## Sn2Sb (P2): finding the right share of Sn replaced by Ge for a target formation energy

Take Sn2Sb (P2). Which share of Sn replaced by Ge gives it a formation energy of 0.1857 eV/atom, to within 0.0080 eV/atom? We'll find out by running PBEsol in VASP. The choices are 0, 12.5, 62.5, 87.5 and 100 %. Those are the only settings we can run.

At 0 %, the result is 0.0008 eV/atom. That's our starting point. Too low at the extreme setting. So we can drop that end and look only the other way. 12.5 % is next. The result is 0.0275 eV/atom.

A linear estimate from the last two runs says about 87 %. Closest available is 87.5 %. It gives 0.1636 eV/atom. The straight line through the last two results reaches the target near 100 %. So next is 100 %, the closest we have. That gives 0.1828 eV/atom. Close enough to 0.1857 eV/atom. We can stop.